Our aim was to find a candidate among 12 crystals of three elements with a band gap within 0.300 eV of 1.782 eV. The calculations were done one crystal at a time in VASP 6.6.1 with G0W0@PBEsol. The geometries were relaxed first, using r2SCAN, and then kept fixed for these calculations. The table below lists the mean atomic mass of each candidate, which we already know.

| candidate | mean atomic mass (u) |
|---|---|
| AlIn3N4 (Pm) | 53.43 |
| Zn4SeS3 (P3m1) | 54.58 |
| YNbO4 (Cmmm) | 40.97 |
| LiNbO3 (R3c) | 29.57 |
| Al3GaO6 (R3) | 24.67 |
| RbMgF3 (cubic perovskite) | 33.35 |
| MgHgS2 (R3m) | 72.25 |
| Si3Sn3N8 (Cc) | 39.46 |
| KSnAs (P6_3mc) | 77.58 |
| Al2SbAs (P-4m2) | 62.66 |
| HfGeO4 (P4/nbm) | 52.52 |
| Na3LiH4 (Pm-3m) | 9.99 |

For crystals of three elements, a higher mean atomic mass usually goes along with a smaller band gap, based on earlier results. This helped us choose the next candidate.

The first candidate is KSnAs, and its band gap comes out as 0.500 eV. The value is below the target, so we picked Al2SbAs, which has a lower mean atomic mass (62.66 u). Its result is 1.201 eV. A straight line through the last two results puts the target at a mean atomic mass of about 50.29 u. Of the candidates left, HfGeO4 comes nearest (52.52 u), and it gives 5.959 eV. Following a straight line through the last two points, the target should be at a mean atomic mass of roughly 61.42 u. Zn4SeS3 (54.58 u) is the closest remaining candidate, and it gives 2.641 eV. That is where we had to stop. Our results and the search rule point to a mean atomic mass somewhere between 54.58 u and 62.66 u, and none of the candidates left on the list sits in that range. Al2SbAs came closest, with 1.201 eV.